Adjusting strain along [001] under uniaxial stress to reach a target mean nearest-neighbour distance in NaCoO2 (Pmmn)

This search looks for the strain along [001] under uniaxial stress that brings the mean nearest-neighbour distance of NaCoO2 (Pmmn) to 1.991 Å within 0.001 Å. All runs use PBE in GPAW. The available settings are -1, 0, +1 and +2 %, and runs at settings in between are not possible.

Starting at 0 %, the calculation gives 1.996 Å. Our value at this stage is too high, and stretching a crystal usually moves its atoms apart. The next setting is therefore -1 %, with a result of 1.991 Å. Being within the tolerance, this result concludes the search.